This section identifies a crystal among 10 crystals that contain indium whose elastic constant C11 equals 165.2 GPa within 9.0 GPa. Each candidate is calculated in turn with PBEsol in SIESTA. Earlier calculations provide the volume per atom of each candidate, listed in the following table.

| candidate | structure | volume per atom (Å³) |
|---|---|---|
| In2CdO4 | spinel | 14.16 |
| In2Rh | antifluorite | 20.97 |
| KGaIn2 | F-43m | 25.94 |
| InNiSn | half-Heusler | 19.46 |
| Sc5InN6 | P4/mmm | 11.48 |
| GaInO3 | P6_3/mmc | 11.78 |
| ZnIn2 | fluorite | 23.05 |
| In2SbAs | P-4m2 | 31.87 |
| InP | R-3m | 25.96 |
| KInSn | half-Heusler | 32.66 |

The choice of candidates follows a trend seen in earlier results for crystals that contain indium. In these, a larger volume per atom usually comes with a lower elastic constant C11.

The first candidate is GaInO3, whose elastic constant C11 comes out at 265.5 GPa. Since the result is too high, the next candidate has a larger volume per atom. InNiSn (19.46 Å³) gives 165.2 GPa. The value matches the target of 165.2 GPa within the tolerance, so this crystal ends the search after two runs.